Using PBE+D3(BJ) in VASP, we vary the biaxial strain in the (001) plane for MoAsI (Pnma) until its density comes to 7.42 g/cm³, within 0.01 g/cm³. The set of possible settings is limited to -1, -0.5, 0, +0.5 and +1 %.

Our first run is at 0 %. It yields 7.44 g/cm³. Our value is too high. It is known that stretching a crystal usually lowers its density. Following that, we try +1 % and obtain 7.33 g/cm³. The target lies between the results at 0 % and +1 %, so we try +0.5 %, which lies between them. It gives 7.38 g/cm³. The search stops without a setting that hits 7.42 g/cm³ within the tolerance. The results for the neighbouring settings 0 % and +0.5 % bracket the target, and 0 % is the closer of the two, at 7.44 g/cm³. A linear estimate places the target at roughly +0.17 %.